This entry determines, by r2SCAN calculations in VASP, the biaxial strain in the (11-20) plane at which CuScO2 (R-3m) attains a density of 4.29 g/cm³ within 0.01 g/cm³. The available settings are limited to 0, +1.5, +3 and +4.5 %. No other settings can be run.

Beginning with 0 %, I get 4.55 g/cm³. The value so far is too high. Since stretching a crystal usually lowers its density, I move to +3 %, which gives 4.38 g/cm³.

On a straight line through the last two runs the target lies at about +4.6 %, so I go to +4.5 %, the nearest setting on offer. It gives 4.29 g/cm³. This meets the target of 4.29 g/cm³ within the tolerance, so no further run is needed.